For Fe2Ni (I4/mmm), the thickness of a film with (110) faces is varied until the net spin moment per atom comes to 2.086 μB, within 0.009 μB. The calculations use PBEsol in Quantum ESPRESSO 7.5. Calculations are limited to 3.5, 5.2, 6.9 and 8.6 Å.

A first calculation at 6.9 Å yields 2.041 μB. Since one run cannot show the direction, and the value is below the target, the next run is at 3.5 Å. It yields 2.182 μB. The target lies between the results at 3.5 Å and 6.9 Å, so the next run is at 5.2 Å. It gives 2.082 μB. That meets the target of 2.086 μB. Search complete.